# A search among crystals of three elements for a given volume per atom

The target is a volume per atom of 8.2 Å³, within 0.8 Å³. There are 12 crystals of three elements to choose from. Each is calculated in turn with r2SCAN+D3(BJ) in the unnamed plane-wave code. The following table lists the candidates with their mean atomic mass, known beforehand.

| candidate | structure | mean atomic mass (u) |
|---|---|---|
| Ga2CdTe4 | I-4 | 109 |
| Mg3Te2Se | P3m1 | 68 |
| GaCuO2 | P6_3/mmc | 41 |
| GeSeS | P3m1 | 61 |
| ZnCN2 | I-42d | 26 |
| LaAlO3 | cubic perovskite | 43 |
| Pt3Te5Se | R3 | 145 |
| TaMoC2 | P4/mmm | 75 |
| In2SeS | R3m | 85 |
| SrTiO3 | R3c | 37 |
| Zr2Se3S | P2_1 | 75 |
| LiHO | P4/nmm | 8 |

Earlier results for crystals of three elements show a trend. Those with a higher mean atomic mass mostly have a larger volume per atom. We use this to guide the choice. The first candidate is GaCuO2. Its volume per atom comes out at 10.8 Å³. The value exceeds the target. ZnCN2, whose mean atomic mass is lower at 26 u, is calculated next. It gives 12.8 Å³. For ZnCN2, the value moved away from the target. The rule of thumb fails here, and the mean atomic mass alone does not decide the result. The search continues. Since the value is too high, we move to a lower mean atomic mass. The candidate is LiHO (8 u), which gives 8.3 Å³. This matches the target of 8.2 Å³. The search stops with this crystal.